Objective: one of 15 crystals of three elements with an effective hole mass of 0.34 mₑ, to within 0.08 mₑ. Method: LAK in VASP 6.6.1, one candidate per run.

Previously calculated minimum direct gaps for all candidates are as follows.

| candidate | structure | minimum direct gap (eV) |
|---|---|---|
| ScAlN2 | P3m1 | 3.6 |
| GePbC2 | P-4m2 | 0.4 |
| Ga4As3P | Cm | 1.3 |
| Mg5SeS4 | I-4m2 | 4.1 |
| TiAlAu | half-Heusler | 1.1 |
| HfAlAu | half-Heusler | 1.2 |
| CsSnBr3 | Pnma | 3.1 |
| GaAlAs2 | P3m1 | 1.6 |
| Al2SbAs | R3m | 1.0 |
| Ti3GeO8 | P2 | 2.9 |
| Cs2NaI3 | P-3m1 | 4.0 |
| Sr3P2O8 | R-3m | 6.6 |
| CaPbO3 | I4/mcm | 0.6 |
| ZrAlAu | half-Heusler | 0.9 |
| HfPtSi | half-Heusler | 2.7 |

For crystals of three elements, a larger effective hole mass is mostly found together with a larger minimum direct gap, according to earlier results. Candidates are chosen accordingly.

The search starts with GaAlAs2: 0.23 mₑ.

The value falls short of the target. Ti3GeO8, whose minimum direct gap is larger at 2.9 eV, is calculated next. It gives 1.63 mₑ.

This is above the target, so the next candidate has a smaller minimum direct gap: HfPtSi, with a minimum direct gap of 2.7 eV. It gives 0.38 mₑ.

This crystal is therefore identified as the one sought, and no further candidates are examined.